This entry records a search for the strain along [001] under uniaxial stress at which AlRu (CsCl type) attains a Fermi velocity of 5.83 ×10⁵ m/s to within 0.01 ×10⁵ m/s, using LDA in SIESTA 5.4.2. For this question the available runs cover -4.5, -3, -1.5 and 0 % only.

Starting at −3 %, the calculation gives 5.89 ×10⁵ m/s.

Since the result is too high and one run cannot indicate the direction, −1.5 % is tried next, with the result 5.83 ×10⁵ m/s. This meets the target of 5.83 ×10⁵ m/s within the tolerance, and the search is complete.